Screening crystals of space group P4/mmm for a given volume per atom

The search covers 10 crystals of space group P4/mmm, with the goal of a volume per atom of 34.6 Å³ to within 1.0 Å³. Candidates are calculated one by one with PET-OMat-S+D3(BJ) as implemented in UPET. The mean atomic mass of each candidate is already known and is listed in the table below.

```
candidate   mean atomic mass (u)
Ba2ZrPbO6                     67
K2MgNiF6                      28
Rb2SnPbI6                    126
ScAl2InN4                     34
K4SeS                         45
Sc5InN6                       35
YAl2InN4                      39
KLaSn2O6                      51
Sc2AlInN4                     36
Rb2SnPbCl6                    71
```

Among crystals of space group P4/mmm, a higher mean atomic mass has mostly gone with a larger volume per atom in earlier results, and the search makes use of this.

1. The first candidate is ScAl2InN4, whose volume per atom comes out as 10.4 Å³.
2. The value falls short of the target. The next choice is Rb2SnPbCl6, which has a higher mean atomic mass of 71 u, and the calculation gives 35.0 Å³.

This crystal meets the target of 34.6 Å³ within the tolerance, and the search ends after two runs.